Screening crystals that contain magnesium by band gap

Target: a band gap of 4.058 eV, within 0.070 eV. The candidates are 10 crystals that contain magnesium. We run HSE06 calculations in VASP, one crystal after another. The crystal structures were relaxed beforehand with r2SCAN. The mean atomic mass is already known for every candidate. It is listed below.

```
candidate     structure  mean atomic mass (u)
MgAg2GeSe4         Ama2                  78.6
MgGeSbAs           Ama2                  73.4
MgSiSb2            P3m1                  74.0
Mg2GeSnAs2P2         C2                  56.5
MgCd5Te4Se2        P3m1                 104.6
Mg2ZnCdSe4         C2/m                  67.8
MgGeSb2            R-3m                  85.1
MgCdTeS            P3m1                  74.1
MgTa2O6            Cmmm                  53.6
MgAl2AgAu2        P-3m1                  96.7
```

In earlier results for crystals that contain magnesium, candidates whose mean atomic mass is higher mostly have a band gap that is smaller. We rely on this when choosing.

1. For MgAl2AgAu2, the first candidate, we get 0.000 eV.
2. The result is below the target. The next candidate should have a lower mean atomic mass. We take MgTa2O6, whose mean atomic mass is 53.6 u, and get 4.020 eV.

This is the crystal the search was after. It took two runs to find it.